## Screening of crystals of three elements for a chosen volume per atom

Among 13 crystals of three elements, one with a volume per atom of 14.05 Å³ is sought. The tolerance is 0.90 Å³. Calculations use BLYP+D3(BJ) in SIESTA and cover one candidate per run. Known mean atomic masses of the candidates:

| candidate | structure | mean atomic mass (u) |
|---|---|---|
| MgHg4Te5 | I-4m2 | 146.5 |
| CuSiO3 | R3c | 27.9 |
| KNaH2 | P4/mmm | 16.0 |
| NaNO2 | Imm2 | 17.2 |
| Ga7Sb4P3 | R3m | 76.3 |
| MgGeO3 | R-3 | 29.0 |
| Ga2SeS | P6_3mc | 62.6 |
| Sr2PI | R-3m | 83.3 |
| Zn5TeSe4 | I-4m2 | 77.0 |
| SrCaH4 | Pmc2_1 | 22.0 |
| In3SbAs2 | Cmc2_1 | 102.7 |
| In2TeSe | P-6m2 | 109.1 |
| In3As2P | Cmc2_1 | 87.5 |

Earlier results for crystals of three elements show a trend. Those with a higher mean atomic mass mostly have a larger volume per atom. This guides the choice of candidates. First, Ga7Sb4P3 is tried. Its volume per atom is 25.47 Å³. Too high. The next pick is MgGeO3, whose mean atomic mass is lower, at 29.0 u. It gives 10.09 Å³. The value lies below the target. So the next candidate should have a higher mean atomic mass. Ga2SeS is chosen, at 62.6 u. Its result is 23.00 Å³. Outcome: no crystal found. Range expected for the mean atomic mass: 29.0 u to 62.6 u. This range follows from the results so far and the search rule. No untried candidate lies within it. Closest result: 10.09 Å³, obtained for MgGeO3. Runs made in total: three runs.